Here is how I found the strain along [11-20] under uniaxial stress at which WMo3Te4S4 (P3m1) has a mean nearest-neighbour distance of 2.554 Å, to within 0.001 Å. All runs were done with rev-vdW-DF2 in Quantum ESPRESSO 7.5. I should add that I can only run the calculations at -2.25, -1.5, -0.75 and 0 % and at nothing in between.

At 0 %, the first calculation came out at 2.559 Å. The value so far was too high, and since stretching a crystal usually moves its atoms apart, the next setting had to lie on the side that corrects this. I chose -1.5 %, which gave 2.551 Å. A straight line through the last two runs reaches the target at about -0.94 %, and the nearest setting available is -0.75 %, which gave 2.555 Å. Since this lies within the tolerance, the search was complete after three runs.